The question in this section is which of 9 crystals of space group P3m1 that contain germanium has a volume per atom of 21.7 Å³, to within 0.4 Å³. The volume per atom was calculated one candidate at a time with AM05 in VASP. The mean atomic mass of each candidate is already known and is listed in the table below.

| candidate | mean atomic mass (u) |
|---|---|
| SnGeSiC | 57.86 |
| Si2Ge5Sn | 67.25 |
| Ge6SnPb | 95.21 |
| Zn3GeO4 | 41.60 |
| MgGeSe2 | 63.72 |
| VGeSnC | 63.57 |
| TaSi2Ge2C | 65.73 |
| Si3Ge5 | 55.93 |
| GeSnPbC | 102.64 |

Earlier results for crystals of space group P3m1 that contain germanium show that those with a higher mean atomic mass mostly have a larger volume per atom, and this was used to guide the choice of candidates. First, GeSnPbC was calculated, and the result is 22.3 Å³. The value is above the target, so the next candidate has a lower mean atomic mass. This is Ge6SnPb (95.21 u), which gives 26.7 Å³. Ge6SnPb gives a result further from the target, which goes against the rule of thumb and shows that the mean atomic mass is not all that counts. The search continues below. Since the result is too high, I moved to Si2Ge5Sn, whose mean atomic mass is lower at 67.25 u, and this gives 23.6 Å³. A linear estimate based on the last two results suggests a mean atomic mass of about 50.11 u. Of the remaining crystals, Si3Ge5 (55.93 u) lies nearest to this, and its result is 21.9 Å³. As this falls within the tolerance, this crystal is the one sought, and no further crystals were examined.